At which pressure does the minimum direct gap of InB7N8 (Cmm2) reach 4.018 eV, within 0.005 eV? We answer this with HSE06 calculations in VASP. The crystal structures were relaxed beforehand with rev-vdW-DF2. Only a fixed set of settings can be used. These are 0, 2, 4 and 8 GPa.

The first run, at 4 GPa, gives 3.954 eV. The result is too low, and one run cannot tell us which way to move. At 0 GPa we get 4.018 eV. This meets the target. The search is over after two runs.